## Adjusting share of Ta replaced by Nb to set the Grüneisen parameter of TaRuSb (half-Heusler)

Target: a Grüneisen parameter of 1.350 (tolerance 0.020) for TaRuSb (half-Heusler), adjusted through the share of Ta replaced by Nb. Method: PET-OMAD-S, UPET 0.3.1. Calculations are available only at 0, 25, 50, 75 and 100 %.

The first run, at 0 %, gives 1.222.

An end setting was used first and its value is too low. Only one side is left to search, and 50 % comes next, with 1.447.

A straight line through the last two runs reaches the target at about 28 %. The nearest available setting is 25 %, which gives 1.339.

The deviation from the target of 1.350 is within the tolerance, and the search ends after three runs.